## A search over the strain along [11-20] under uniaxial stress for a wanted density of YHSe (P-6m2)

Target: a density of 5.617 g/cm³ for YHSe (P-6m2), within 0.008 g/cm³, reached by adjusting the strain along [11-20] under uniaxial stress. Method: r2SCAN+rVV10, in VASP. Within this protocol, a run can be made at each of -2.4, -1.2, 0, +1.2 and +2.4 %, and at no setting outside this list.

Starting at 0 %, the result is 5.660 g/cm³.

The present result is too high, and stretching a crystal usually lowers its density. This points to +2.4 % as the next setting. There the value comes out at 5.578 g/cm³.

The last two runs, joined by a straight line, point to roughly +1.3 %. The closest setting that can be used is +1.2 %, and it yields 5.619 g/cm³.

That is within the tolerance, and no further run is needed.